The question was at which share of Si replaced by Ge the band gap of Si2N2O (Cmc2_1) comes to 4.865 eV, within 0.100 eV. I answered it by calculations with MS1 in VASP 6.6.1. Only the settings 0, 25, 50, 75 and 100 % can be run, and no values in between.

The starting point was 0 %, where the result was 5.647 eV.

With the extreme setting of the first run giving too high a result, every remaining candidate lay on a single side of it. Of these, 25 % was tried next, and the calculation returned 4.855 eV.

As this is within the tolerance, no further runs were needed. The search took two runs in total.